We look for the pressure at which Zn5SeS4 (R3m) has a band gap of 1.90 eV (to within 0.02 eV), using PBE+D4 in CP2K. Before the calculations, the structures were relaxed using PBEsol. Runs can be performed at 0, 3, 6 and 12 GPa, but not at any intermediate setting.

The first calculation, at 0 GPa, yields 1.63 eV. A value that is too low at an end setting leaves only one direction open. Moving that way, we try 3 GPa next and find 1.77 eV. Fitting a straight line to the last two runs gives about 5.8 GPa. Running at 6 GPa, the nearest setting, yields 1.90 eV. The result falls within the tolerance, and no further runs are needed.